Calculations with rev-vdW-DF2 in VASP 6.6.1 are used to find the biaxial strain in the (001) plane at which the minimum direct gap of WTeS (Pm) comes to 0.622 eV, within 0.020 eV. The choice is limited to -1, 0, +1 and +2 %, since these are the only settings at which runs can be made.

At 0 %, the first run yields 0.756 eV. This is too high. With only one run, the direction is not yet known, so a second run is made at −1 %. It gives 0.841 eV.

Drawing a straight line through the two latest points puts the target at roughly +1.6 %. At +2 %, the nearest available setting, the result is 0.521 eV. Following a straight line through the last two runs, the target lies near +1.1 %. The next run uses +1 %, the nearest setting, and gives 0.633 eV. This meets the target of 0.622 eV within the tolerance, and no further runs are needed.

All runs from the preceding steps appear in the table below, kept in the order in which they were made.

```json
[
  {"strain (%)": 0, "minimum direct gap (eV)": 0.756},
  {"strain (%)": -1, "minimum direct gap (eV)": 0.841},
  {"strain (%)": 2, "minimum direct gap (eV)": 0.521},
  {"strain (%)": 1, "minimum direct gap (eV)": 0.633}
]
```